Matching a chosen band gap within crystals that contain tin

Of 9 crystals that contain tin, one is sought whose band gap is 0.376 eV, within 0.080 eV. Runs use AM05 in SIESTA, one candidate after another. The structures used here were relaxed in advance at the r2SCAN level.

The mean atomic mass of each candidate is already known and is listed below.

```
candidate     structure  mean atomic mass (u)
Sr2ZrSnO6         Fm-3m                  48.1
NbAlSn2O6          Amm2                  45.3
HfSnS4               Cm                  70.9
Ge11Sn3             R3m                  82.5
CdCu2SnTeSe3         Cm                  90.3
Cu2ZnSnS4           I-4                  54.9
Zn3Al2SnO8           Cm                  35.5
InNi3Cu3Sn         Pmm2                  75.0
Mg2GeSnO6            Cc                  33.6
```

For crystals that contain tin, earlier results link a higher mean atomic mass with a smaller band gap in most cases. That trend steers the choice of candidate. The first candidate is Mg2GeSnO6, with a band gap of 2.105 eV. Since the value is too high, Cu2ZnSnS4 is chosen for its higher mean atomic mass of 54.9 u. Its result is 0.369 eV. This crystal is the one sought. The search is complete after two runs.